The question was which pressure brings the mean nearest-neighbour distance of BaSnO3 (R-3) to 2.1264 Å, give or take 0.0030 Å. I answered it with r2SCAN runs in VASP 6.6.1. Keep in mind that the settings are limited to 0, 5, 10, 15 and 20 GPa.

First I tried 0 GPa. The result was 2.1782 Å. We are too high at this point. It is known that pressure usually brings the atoms closer together. That points to 10 GPa, which gives 2.1392 Å.

A straight line through the last two runs reaches the target at about 13.3 GPa. The nearest available setting is 15 GPa. It gave 2.1259 Å. This lies within the tolerance of the target. The search took three runs.

For reference, this is the full list of runs in the order they were done.

```
pressure (GPa)	mean nearest-neighbour distance (Å)
0	2.1782
10	2.1392
15	2.1259
```